Calculations with PBEsol in Quantum ESPRESSO are used to find the biaxial strain in the (0001) plane at which Li6ZnCd (R-3m) has a volume per atom of 16.30 Å³, within 0.06 Å³. Runs are restricted to -3.6, -2.4, -1.2 and 0 %.

The first run, at 0 %, gives 16.73 Å³. Because stretching a crystal usually gives it more volume, and the value so far is too high, the search was moved to -2.4 %. A value of 16.18 Å³ was found. The target is enclosed by the runs at -2.4 % and 0 %, so -1.2 % is calculated next and gives 16.46 Å³. No setting gives a result within the tolerance. The target of 16.30 Å³ lies between the results for the neighbouring settings -2.4 % and -1.2 %, but neither is close enough. The closest is -2.4 %, with 16.18 Å³. A straight line between the two results reaches 16.30 Å³ at about -1.9 %.